The aim is to find the share of Ta replaced by Cr at which the lattice parameter a of Ta2O5 (Pmmn) reaches 3.7885 Å, within 0.0020 Å. This is determined by calculations with HSE06 in the unnamed code. Calculations are available only at the following settings: 0, 6.25, 12.5 and 25 %.

The search begins at 12.5 %, where the result is 3.8167 Å.

Being above the target, this result calls for a second run to show the direction of change. At 25 %, the value is 3.7881 Å.

This is sufficiently close to 3.7885 Å, and the search concludes at this point.